### Search for a target mean nearest-neighbour distance among crystals of space group Cm

The aim is to identify, among 11 crystals of space group Cm, a crystal whose mean nearest-neighbour distance is 2.681 Å to within 0.020 Å. Candidates are calculated one after another with rev-vdW-DF2 using VASP.

Listed below is the mean atomic mass of each candidate, which is known beforehand.

| candidate | mean atomic mass (u) |
|---|---|
| Ge2Bi3SbTe8 | 137 |
| AsP5 | 38 |
| MoSeS | 69 |
| Sb4As2TeSe3 | 100 |
| BiP5 | 61 |
| BiSb3Se6 | 105 |
| W3Te5S | 136 |
| ZnSn7Se8 | 96 |
| Zr4Se5S3 | 71 |
| SbP5 | 46 |
| Cd3HgSe4 | 107 |

For crystals of space group Cm, earlier results indicate that mean atomic mass and mean nearest-neighbour distance mostly rise together. Candidates with a higher mean atomic mass are therefore expected to have a larger mean nearest-neighbour distance.

For MoSeS, the first crystal calculated, the mean nearest-neighbour distance is 2.450 Å. Too low, so the search moves to a higher mean atomic mass. Sb4As2TeSe3, with 100 u, gives 2.662 Å. This crystal is the one that was sought, and the search ends here.